Here 11 sheets that contain selenium are searched for an electron affinity of 4.53 eV, within 0.03 eV, with one candidate at a time calculated by PBE+D3(BJ) in GPAW 26.7.0 with local orbitals.

Values of the band gap for all candidates are available from earlier calculations and appear below.

```
candidate            form  band gap (eV)
BiSb3Te4Se2  single layer           0.78
SnSe2            5 layers           0.51
BiSbTeSe2        3 layers           0.46
Sb2Se3       single layer           0.86
AlGaIn2Se6   single layer           1.17
Bi4TeSe5         2 layers           0.57
InSe             3 layers           0.80
BiSb3Te2Se4  single layer           0.91
BiSbTe2Se        2 layers           0.51
As2Se3           2 layers           0.78
Bi2TeSe2         2 layers           0.75
```

Among sheets that contain selenium, a larger band gap has mostly gone with a smaller electron affinity in earlier results, and this guides the search.

For Sb2Se3, the first candidate, the result is 4.11 eV.

Since the result is too low, the next candidate has a smaller band gap. This is SnSe2, at 0.51 eV, and it gives 5.08 eV.

By a linear estimate from the last two results, the target corresponds to a band gap of about 0.71 eV. The closest remaining candidate, Bi2TeSe2 at 0.75 eV, gives 4.53 eV.

Since this is within the tolerance of the target value, this crystal is the one that was looked for, found after three runs.